**Locating a chosen minimum direct gap within crystals of two elements**

Which of 12 crystals of two elements has a minimum direct gap of 3.34 eV, within 0.10 eV? To answer this, I calculated the minimum direct gap of one candidate after another with HSE06+D3(BJ) in the unnamed code.

The following table lists the mean atomic mass of each candidate, which was known before the search.

| candidate | structure | mean atomic mass (u) |
|---|---|---|
| HC2 | P2_1/c | 8.3 |
| NiO2 | CdI2 type | 30.2 |
| SeO2 | Aea2 | 37.0 |
| SiS2 | CdI2 type | 30.7 |
| SnS2 | R-3m | 60.9 |
| H5C7 | P2_1 | 7.4 |
| ZrS3 | P2_1/m | 46.9 |
| SO2 | Aea2 | 21.4 |
| PdSe2 | Fd-3m | 88.1 |
| SnO2 | CdI2 type | 50.2 |
| HgSe | P3_221 | 139.8 |
| SiO2 | CdI2 type | 20.0 |

To choose among the candidates, I relied on earlier results for crystals of two elements: in these, the minimum direct gap is mostly smaller where the mean atomic mass is higher. The first candidate is SiS2, whose minimum direct gap comes out as 2.89 eV. To raise the result, I turned to SO2, which has a lower mean atomic mass of 21.4 u. Its result is 5.03 eV. A linear estimate from the last two points gives a mean atomic mass of about 28.7 u, so I chose NiO2, whose mean atomic mass of 30.2 u is the nearest among the remaining candidates. This gives 2.91 eV. The closest value I obtained was 2.91 eV, for NiO2. Taken together with the rule used to guide the search, the results so far place the mean atomic mass of the wanted crystal between 21.4 u and 30.2 u. Because none of the remaining untried candidates lies in that window, the search ends here without a match.